Among 11 crystals that contain bromine, I looked for one with a formation energy of -1.126 eV/atom, within 0.060 eV/atom. I calculated the formation energy with PBE in GPAW, one candidate at a time. Earlier calculations give the volume per atom for all candidates. I list them below.

| candidate | structure | volume per atom (Å³) |
|---|---|---|
| K2WBr5Cl | I4mm | 31.8 |
| CsBa2Br5 | I4/mcm | 40.6 |
| HfBrCl | P4/nmm | 22.2 |
| CsPbBr3 | I4/mcm | 42.0 |
| Rb2SnBr6 | Fm-3m | 36.9 |
| Cu3AuBr4 | I4/mmm | 21.4 |
| NaBr | NiAs type | 28.2 |
| KZrPBr2 | P-6m2 | 32.1 |
| CsLiBrCl | R3m | 31.0 |
| KLaBr4 | R-3m | 36.4 |
| Ca3Br4F2 | I4/mmm | 34.8 |

The choice of candidates follows earlier results for crystals that contain bromine: there, those whose volume per atom is larger mostly have a formation energy that is lower.

First I calculated CsPbBr3 and got -1.413 eV/atom.

Since the result was too low, the next candidate needed a smaller volume per atom. I chose CsBa2Br5, with 40.6 Å³, and got -2.218 eV/atom.

CsBa2Br5 did not follow the rule of thumb: its result moved away from the target. So the volume per atom is only part of the picture, and the search continued. Since the result was too low, the next candidate needed a smaller volume per atom. I chose K2WBr5Cl, with 31.8 Å³, and got -1.139 eV/atom.

Since this result is within the tolerance, I stopped here. This is the crystal the search was for.